The aim here is to find the strain along [001] under uniaxial stress at which AlInP2 (P-4m2) has a transverse strain of 0.37 %, within 0.04 %. The transverse strain was calculated with PBEsol+D3(BJ) in SIESTA 5.4.2. Only the settings -1, -0.5, +0.5 and +1 % are accessible in these calculations.

At −0.5 %, the first calculation yields 0.18 %. At this point the value is too low. It is known that a crystal that is stretched in one direction usually shrinks across it. Following this, we chose −1 %, which gives 0.36 %. That result lies within the tolerance, so the search stops after two runs.